Among 12 crystals that contain zinc, I looked for one with a maximum atomic spin moment of 4.315 μB within 0.200 μB, calculating the maximum atomic spin moment with PBE in VASP for one candidate at a time. Earlier calculations provide the mean nearest-neighbour distance for each of the candidates. These values are collected in the table below.

| candidate | mean nearest-neighbour distance (Å) |
|---|---|
| EuZnSe2 (R-3m) | 2.834 |
| ZnNiSi2O6 (C2/c) | 1.710 |
| MnZn5Te6 (P3m1) | 2.687 |
| MnZnSe2 (R3m) | 2.505 |
| Mn4ZnCdS8 (F-43m) | 2.352 |
| ZnCo3N (Pm-3m) | 2.027 |
| ZnIn4CuO8 (F-43m) | 2.099 |
| EuZnS2 (R-3m) | 2.701 |
| Zr2TiZn (R-3m) | 2.924 |
| ZnCo3C (Pm-3m) | 2.021 |
| ZnCo2Ge (Heusler) | 2.487 |
| Mg2Zn2CdCuO6 (Cm) | 2.003 |

Earlier results for crystals that contain zinc show that those with a larger mean nearest-neighbour distance mostly have a larger maximum atomic spin moment. I used this trend to guide the choice of candidates. The search opened with ZnCo3C, which yielded 0.397 μB. With the result too low, I selected MnZn5Te6, which has a larger mean nearest-neighbour distance of 2.687 Å. It yielded 4.270 μB. This crystal is therefore the one I was looking for.